Among 8 films that contain iron, we look for a maximum atomic spin moment of 2.44 μB within 0.05 μB, running vdW-DF-C09 calculations in SIESTA for one candidate at a time. The crystal structures come from an earlier relaxation with PBEsol. Earlier calculations provide the density of states near the Fermi level of each candidate, listed below.

```
candidate        crystal structure                     film  DOS within 0.2 eV of the Fermi level (states/eV per atom)
Fe2O3(10-11)                  R-3c                    5.8 Å                                                      0.800
Mn3Fe3Sn2(0001)                  –   8 Å, Fe at the surface                                                      0.985
FeNi3(111)              Cu3Au type                    8.1 Å                                                      0.832
FeGe(10-10)                 P6/mmm                   14.1 Å                                                      0.705
LaFeSi(100)                 P4/nmm                    6.1 Å                                                      1.020
Al5Fe2Ni7(110)                   –  14 Å, Fe at the surface                                                      0.646
FeMoSi2(001)                  P2_1                    4.7 Å                                                      0.902
FeNi(001)                     C2/m                    8.5 Å                                                      0.896
```

Earlier results for films that contain iron show that those with a higher density of states near the Fermi level mostly have a smaller maximum atomic spin moment, and this guides the choice.

We start with FeMoSi2(001), which gives 1.77 μB. We are below the target and move to a lower density of states near the Fermi level: Fe2O3(10-11), at 0.800 states/eV per atom, yields 2.43 μB. The result identifies this crystal as the one sought, which completes the search.